**Screen of crystals that contain scandium by volume per atom**

Using PET-OMat-S+D3(BJ) in UPET, the volume per atom is calculated candidate by candidate until one of the 11 crystals that contain scandium comes within 0.80 Å³ of 10.08 Å³.

Already available for all candidates is the mean atomic mass, given in this table.

\begin{tabular}{lrr}
\hline
candidate & structure & mean atomic mass (u) \\
\hline
ScAl2Ga2N5 & P-1 & 30.8 \\
CsRbScTlCl6 & F-43m & 68.0 \\
Y2Sc2AlGaN6 & C2 & 37.4 \\
Sc9AlIn2N12 & C2/m & 34.6 \\
ScAlO3 & Cm & 24.0 \\
ScAl2InN4 & P3m1 & 33.7 \\
NaScTe2 & I4/mcm & 80.8 \\
ScAl5N6 & C2/m & 22.0 \\
Sc3InN4 & P-43m & 38.2 \\
ScAuSi & half-Heusler & 90.0 \\
ScAlN2 & Pmmn & 25.0 \\
\hline
\end{tabular}

Earlier results for crystals that contain scandium show that those with a higher mean atomic mass mostly have a larger volume per atom. This guides the choice of candidates.

A first calculation for NaScTe2 yields a volume per atom of 29.06 Å³. That is too high, so a crystal with a lower mean atomic mass comes next: ScAlN2, with 25.0 u. It gives 9.79 Å³. This crystal is the one that was looked for, found after two runs.